The question here is which of 10 crystals that contain silicon has a minimum direct gap of 0.6 eV, within 0.1 eV. We calculate the minimum direct gap one candidate at a time with rev-vdW-DF2 in CP2K 2026.2.

Each candidate's volume per atom is already known from earlier calculations, and the table collects them:

```
candidate  structure  volume per atom (Å³)
SiPbP2           R3m                26.910
TiSiC2          P3m1                11.757
ZrSiO4          Cmmm                10.480
SiSnP2           R3m                26.169
WSiO5             Pm                13.075
SiC           P6_3mc                10.441
Si2Ge           P3m1                21.402
HfSiC2          P3m1                13.143
SnSiO4         F-43m                22.692
ZrSiC2          P3m1                13.449
```

Earlier results give a useful rule for crystals that contain silicon: where the volume per atom is larger, the minimum direct gap is mostly smaller. We let this guide the choice.

We begin with SiC. The calculation gives 3.4 eV. The result exceeds the target. The next choice, SiPbP2, has a larger volume per atom of 26.910 Å³ and gives 0.6 eV. This is the one, so we stop the search here.